At which strain along [1-100] under uniaxial stress does the volume per atom of Mg2ZnO3 (P-3m1) come to 9.79 Å³, within 0.01 Å³? Calculations with MACE-MPA-0, run in MACE 0.3.16, are used to settle this. The available settings are -0.8, 0, +0.8 and +1.6 %, and runs at any other setting are not possible.

At +0.8 %, the starting point, the result is 9.87 Å³. The latest result is too high. The next setting is taken from the side indicated by the fact that stretching a crystal usually gives it more volume, so the search proceeds to -0.8 %, where the value is 9.79 Å³. With this, the target of 9.79 Å³ is met within the tolerance, and no further runs are needed.